**A target shear modulus among crystals of two elements**

Search among 10 crystals of two elements for a shear modulus of 57 GPa, within 3 GPa. Each candidate is calculated separately with revPBE+D3(BJ), using Quantum ESPRESSO.

From earlier calculations, the mean nearest-neighbour distance of every candidate is known. The values are:

```
candidate           mean nearest-neighbour distance (Å)
HgTe (zinc blende)                                 2.83
MgTe (zinc blende)                                 2.76
BaO (rock salt)                                    2.78
CaO (rock salt)                                    2.39
Li3Au (Fm-3m)                                      2.59
MgO (rock salt)                                    2.10
HgSe (zinc blende)                                 2.67
ZnTe (zinc blende)                                 2.62
Li3Cd (Fm-3m)                                      2.74
ZnCl2 (P4_2/nmc)                                   2.29
```

Earlier results for crystals of two elements show that those with a larger mean nearest-neighbour distance mostly have a lower shear modulus. This guides the choice of the next candidate.

1. Li3Cd is calculated first and gives 11 GPa.
2. The last result is too low, so the next candidate has a smaller mean nearest-neighbour distance: CaO, with 2.39 Å. It gives 80 GPa.
3. A line through the last two points meets the target at a mean nearest-neighbour distance of about 2.51 Å. Li3Au, with 2.59 Å, lies closest and yields 14 GPa.

After three runs, the search stops here. The rule and the results so far place the mean nearest-neighbour distance of the wanted crystal between 2.39 Å and 2.59 Å. No untried candidate has a mean nearest-neighbour distance in that range. The closest value came from CaO, with 80 GPa.